**Searching crystals that contain gallium for a chosen shear modulus**

The search covers 15 crystals that contain gallium. Its aim is a shear modulus of 24.7 GPa, within 2.0 GPa. Each step is one calculation with PET-OMat-S in UPET 0.3.1. The following table shows the volume per atom for each candidate. The values come from earlier calculations.

| candidate | volume per atom (Å³) |
|---|---|
| AlGaIn2Sb3As (Cm) | 31.4 |
| GaAgHg2Se4 (I-42m) | 28.2 |
| Al2GaIn2Sb5 (R3m) | 32.6 |
| Sc4AlGa3N8 (P3m1) | 13.0 |
| Ga2AsP (Pmn2_1) | 22.3 |
| Nb4Zn3Ga6Si3 (Pmm2) | 15.5 |
| Ga6As4PN (Pmm2) | 20.9 |
| GaBAsP (Pmm2) | 17.2 |
| Al5GaSb2As4 (Cm) | 25.6 |
| YGa2Pt2 (I4/mmm) | 18.4 |
| Ga2In2SbP3 (Cm) | 25.7 |
| ScGaInBN4 (P2/m) | 13.4 |
| BaZrGa6 (P4/mmm) | 21.5 |
| Al5Ga6InSb9As3 (Cm) | 28.9 |
| Y3Sc4GaN8 (Pm) | 12.7 |

Earlier results for crystals that contain gallium show a trend. Those with a larger volume per atom mostly have a lower shear modulus. This guides the choice of candidate.

The search starts with Y3Sc4GaN8. The result is 92.1 GPa.

The target is lower. Hence Al2GaIn2Sb5 is tried, whose volume per atom is larger at 32.6 Å³. Its value is 22.5 GPa.

If the last two results are joined by a straight line, the target corresponds to a volume per atom of roughly 32.0 Å³. Among those not yet calculated, AlGaIn2Sb3As (31.4 Å³) is nearest, and the result is 23.6 GPa.

This result meets the target of 24.7 GPa. The search ends with this crystal.